# Screening point defects in crystals that contain tantalum for a crystal with a given substitution energy

Suppose we need a crystal with a substitution energy of 4.961 eV, within 0.200 eV, from a set of 10 point defects in crystals that contain tantalum. Calculations with r2SCAN+D3(BJ)-ATM in the unnamed plane-wave code are done for one candidate after another.

The table below lists the distance to the site's neighbours of each candidate, taken from earlier calculations.

| candidate | crystal structure | defect | mean distance to neighbours (Å) |
|---|---|---|---|
| Ca2Ta2O7 | Fd-3m | Se-doped, cell of 44 atoms | 2.42 |
| Ta4As3P | C2 | Sb-doped, cell of 32 atoms | 2.70 |
| YTaO4 | P2/c | Sr-doped, cell of 24 atoms | 2.50 |
| TaMoTeS3 | P3m1 | Bi-doped, cell of 24 atoms | 2.70 |
| TaW2Mo2N5 | P3m1 | O-doped, cell of 40 atoms | 2.33 |
| Mg2TaN3 | C2/m | Sn-doped, cell of 36 atoms | 2.18 |
| LiTaO3 | R3c | P-doped, cell of 40 atoms | 2.42 |
| Ta4Ru3W | I4/mmm | Nb-doped, cell of 32 atoms | 2.76 |
| TiTaCN | R3m | Sb-doped, cell of 28 atoms | 2.22 |
| Ba2LaTaO6 | R-3 | S-doped, cell of 30 atoms | 2.55 |

Earlier results for point defects in crystals that contain tantalum show that those with a larger distance to the site's neighbours mostly have a lower substitution energy. This guides the choice of the next candidate.

The first candidate is Se-doped Ca2Ta2O7, and its substitution energy comes out as 6.128 eV. Being above the target, this points to a larger distance to the site's neighbours, so we try Sr-doped YTaO4 at 2.50 Å. It yields 4.892 eV. This is the crystal that was sought, so the search ends here.